Calculations with r2SCAN in the unnamed code are used to find the biaxial strain in the (110) plane at which WSi2 (I4/mmm) attains a density of 9.824 g/cm³, to within 0.010 g/cm³. Calculations are available only at the settings -0.5, 0, +0.5 and +1 %.

The first run, at 0 %, gives 9.903 g/cm³. It is known that stretching a crystal usually lowers its density. As the result so far is too high, the search moves to +1 %, where the value is 9.739 g/cm³. The last two runs, joined by a straight line, point to roughly +0.48 %. At +0.5 %, the closest setting that can be used, the result is 9.820 g/cm³. The result therefore matches the target of 9.824 g/cm³ within the tolerance, and no further runs are needed.